The band gap of LiCl (rock salt) is to be brought to 7.051 eV, within 0.080 eV. The required share of Cl replaced by Br is found by runs with G0W0@PBE, done in VASP. Relaxation of the structures was done beforehand, with PBE. Calculations can be carried out at 0, 25, 75 and 100 %, and at no other settings.

A first run at 0 % gives 8.767 eV. Too high a value was returned by the first run. That run had been made at an extreme setting. For this reason the remaining candidates all lie on one side, and 25 % is taken next. The result is 8.261 eV. From a linear estimate, the target is expected near 85 %. So 75 % is used, as the closest setting. The result is 7.433 eV. A straight line through the last two results points to about 98 %. The closest available setting, 100 %, gives 7.082 eV. The run at 100 % gives 7.082 eV. The target is met. The search took four runs.